Calculations with r2SCAN in VASP are used to find, among 9 crystals of space group Immm that contain boron, a crystal with a density of states near the Fermi level of 0.094 states/eV per atom, within 0.010 states/eV per atom. The candidates are treated one at a time. The crystal structures used in these calculations had previously been relaxed with PBEsol.

The table below gives the mean atomic mass of the candidates, known before the search begins.

| candidate | mean atomic mass (u) |
|---|---|
| CoW2B2 | 89.6 |
| Ta3B4 | 83.7 |
| Fe2MoB4 | 35.8 |
| MoB4 | 27.8 |
| Mn3B4 | 29.7 |
| V3B4 | 28.0 |
| Cr3B4 | 28.5 |
| CrB4 | 19.0 |
| GaBSbAs | 69.3 |

As earlier results for crystals of space group Immm that contain boron show, those with a higher mean atomic mass mostly have a higher density of states near the Fermi level as well, and this relationship informs the order in which candidates are examined.

Starting with GaBSbAs, the calculated density of states near the Fermi level is 0.389 states/eV per atom.

To lower the result, a candidate with a lower mean atomic mass is selected, namely CrB4 (19.0 u). It yields 0.089 states/eV per atom.

With this result, the crystal sought has been found, the target of 0.094 states/eV per atom having been met after two runs.